Goal: find the pressure at which the lattice parameter a of AlHgO2 (R-3m) reaches 2.8606 Å, within 0.0020 Å. Calculations with PBEsol in Quantum ESPRESSO. Only 0, 2, 4 and 8 GPa are open for calculation.

Starting at 0 GPa: 2.8811 Å. As pressure usually shortens the lattice parameters, a value that is too high calls for a step toward 4 GPa. That run gives 2.8601 Å. This result is close enough to 2.8606 Å, and the search ends. An interpolation puts exactly 2.8606 Å at roughly 3.90 GPa.